Our task is to locate the share of Si replaced by Pb that brings the density of states near the Fermi level of Si3GeSn2 (P3m1) to 0.06 states/eV per atom, within 0.01 states/eV per atom, by means of PBEsol calculations in VASP 6.6.1. Only the settings 0, 33.3, 66.7 and 100 % may be used for runs. Intermediate values are not accessible.

The first run, at 66.7 %, gives 0.18 states/eV per atom. The result lies above the target. To learn in which direction to move, we make a second run at 100 % and obtain 0.23 states/eV per atom.

Since the last step went the wrong way, we reverse direction and try 33.3 %. This gives 0.09 states/eV per atom. The last step went in the right direction but not far enough, so we go further, to 0 %. This gives 0.06 states/eV per atom. This agrees with the target within the tolerance, and the search concludes.

The table that follows records each of the preceding runs, listed in the order in which they were carried out.

```
share replaced (%)	DOS within 0.4 eV of the Fermi level (states/eV per atom)
66.7	0.18
100	0.23
33.3	0.09
0	0.06
```